Which of 8 films with (311) faces has a surface energy of 2.73 J/m², within 0.06 J/m²? The surface energy is calculated with MEAM in LAMMPS, one candidate at a time.

The mean nearest-neighbour distance of each candidate is known from earlier calculations:

```
candidate   crystal structure    film  mean nearest-neighbour distance (Å)
Pd(311)                   fcc   5.8 Å                                 2.68
Ir(311)                   fcc  10.4 Å                                 2.71
Rh(311)                   fcc   3.4 Å                                 2.69
MnNi3(311)         Cu3Au type   6.3 Å                                 2.45
Pt(311)                   fcc   3.5 Å                                 2.63
Cu3Pd(311)         Cu3Au type   6.6 Å                                 2.49
CoCu2(311)           fluorite   4.9 Å                                 2.34
NiCu2(311)           fluorite  11.4 Å                                 2.36
```

In previous results for films with (311) faces, the surface energy is mostly higher when the mean nearest-neighbour distance is larger. That trend guides which candidate to try.

First calculated: NiCu2(311), giving 1.21 J/m². That is below the target, so the next candidate has a larger mean nearest-neighbour distance: Pt(311), at 2.63 Å. It gives 1.87 J/m². Since the value lies below the target, we take Ir(311), whose mean nearest-neighbour distance is larger at 2.71 Å. Its result is 3.10 J/m². From the last two results, a straight line meets the target at a mean nearest-neighbour distance of roughly 2.69 Å. Among those left, Rh(311) is nearest with 2.69 Å, and its result is 2.66 J/m². The runs are finished, with no crystal reaching the target. The search rule and the results collected so far suggest a mean nearest-neighbour distance between 2.69 Å and 2.71 Å. Among the candidates not yet tried, none falls between these two values. The best result came from Rh(311), at 2.66 J/m².